The task is to determine the biaxial strain in the (0001) plane that brings the minimum direct gap of CaMgC2O6 (R-3) to 5.41 eV, allowing a deviation of 0.01 eV. Each run is a PBE calculation in CP2K 2026.2. The geometries used here come from an earlier relaxation with PBEsol. Consider only -3, -2, -1 and 0 %, since runs at any other setting are not possible here.

The run at 0 % returns 5.51 eV. At the outermost setting the value is too high. The remaining candidates all lie on one side, and the next is -1 %. This run gives 5.48 eV.

From the last two runs, a linear estimate gives -3.3 %. The run at the nearest setting, -3 %, yields 5.41 eV. The tolerance is satisfied, and the search is complete.